### Search over biaxial strain in the (001) plane for a chosen mean nearest-neighbour distance of ZrHfO4 (Pc)

For ZrHfO4 (Pc) we search for the biaxial strain in the (001) plane that gives a mean nearest-neighbour distance of 2.0643 Å within 0.0006 Å. Each run is a PBEsol calculation in GPAW 26.7.0. Calculations can be done at -1.5, -1, -0.5 and 0 %, and at no other setting.

At -0.5 % the result is 2.0605 Å. The value so far is too low. Since stretching a crystal usually moves its atoms apart, the next setting to try is 0 %, which gives 2.0646 Å. That meets the target of 2.0643 Å within the tolerance, so no further runs are needed.